## Which of the crystals of four elements has the wanted mean nearest-neighbour distance

The target is a mean nearest-neighbour distance of 2.0273 Å, with a tolerance of 0.0400 Å. The candidates are 14 crystals of four elements. The mean nearest-neighbour distance comes from PBE calculations in VASP, one crystal at a time. The mean atomic mass of each candidate is already known and listed below.

```json
[
  {"candidate": "Al3GaAsP3", "structure": "Pmm2", "mean atomic mass (u)": 40},
  {"candidate": "FeCu2SnS4", "structure": "Fmm2", "mean atomic mass (u)": 54},
  {"candidate": "Mg6Cd2CN", "structure": "P4/mmm", "mean atomic mass (u)": 40},
  {"candidate": "Cs2InBiCl6", "structure": "Fm-3m", "mean atomic mass (u)": 80},
  {"candidate": "ScAlGaN3", "structure": "I4mm", "mean atomic mass (u)": 31},
  {"candidate": "Cs2TlBiCl6", "structure": "Fm-3m", "mean atomic mass (u)": 89},
  {"candidate": "MnCoNi3Pt3", "structure": "Pmm2", "mean atomic mass (u)": 109},
  {"candidate": "YAgSO", "structure": "I-4m2", "mean atomic mass (u)": 61},
  {"candidate": "CoNiSeS", "structure": "P-6m2", "mean atomic mass (u)": 57},
  {"candidate": "NaLiSi4N6", "structure": "Cm", "mean atomic mass (u)": 19},
  {"candidate": "Ta2AlCo8Ir", "structure": "Cm", "mean atomic mass (u)": 88},
  {"candidate": "Al5In3As2P6", "structure": "C2", "mean atomic mass (u)": 51},
  {"candidate": "SrLi2Ta2O7", "structure": "I4/mmm", "mean atomic mass (u)": 48},
  {"candidate": "Y2BeP2S", "structure": "P-6m2", "mean atomic mass (u)": 47}
]
```

Among crystals of four elements, those with a higher mean atomic mass mostly have a larger mean nearest-neighbour distance. The search uses this as a guide.

The first candidate is NaLiSi4N6. Its mean nearest-neighbour distance comes out at 1.8055 Å. The value falls short. Moving to a higher mean atomic mass, the next candidate is Al3GaAsP3 (40 u). It gives 2.3991 Å. A straight line through the last two results puts the target at a mean atomic mass of about 27 u. Of the candidates left, ScAlGaN3 comes nearest, with 31 u. It gives 2.0429 Å. That is close enough to 2.0273 Å. This crystal is the one looked for.